**Screening crystals of space group Pm that contain phosphorus for a target bulk modulus**

Of 9 crystals of space group Pm that contain phosphorus, which reaches a bulk modulus of 78 GPa (tolerance 1 GPa)? Each candidate is calculated in turn with PET-MAD-S 1.6+D3(BJ) in UPET.

Volume per atom of each candidate, from earlier calculations:

| candidate | volume per atom (Å³) |
|---|---|
| AlIn5P6 | 24.42 |
| Ga6SbAsP4 | 21.59 |
| Al6SbAsP4 | 21.92 |
| In3SbAsP | 29.01 |
| Al10SbAsP8 | 21.24 |
| In10SbAsP8 | 26.42 |
| In4AsP3 | 25.99 |
| Ga4AsP3 | 20.54 |
| Al4AsP3 | 20.85 |

The choice of candidate relies on earlier results for crystals of space group Pm that contain phosphorus, in which a larger volume per atom mostly came with a lower bulk modulus.

1. For In3SbAsP, calculated first, the result is 55 GPa.
2. Since the value is below the target, Ga4AsP3 follows, with its smaller volume per atom of 20.54 Å³. It gives 78 GPa.

This crystal meets the target within tolerance, found after two runs. End of search.